Finding the biaxial strain in the (010) plane that gives Hf2Ti5NbSi8 (Pmm2) a chosen strain normal to the plane

Using PBEsol in the unnamed plane-wave code, I searched for the biaxial strain in the (010) plane at which Hf2Ti5NbSi8 (Pmm2) has a strain normal to the plane of -1.21 %, with a tolerance of 0.30 %. Only a fixed set of settings was available for the calculations, namely -2.4, -1.2, +1.2 and +2.4 %, so the answer has to be one of these.

I started at -2.4 %, which gives 2.85 %. It is known that a crystal that is stretched in a plane usually gets thinner across it. As the result up to this point was too high, this pointed towards +1.2 %, which gave -1.27 %. The result is within the tolerance of the target, so the search finished after two runs. Interpolation between the runs places exactly -1.21 % at about +1.15 %.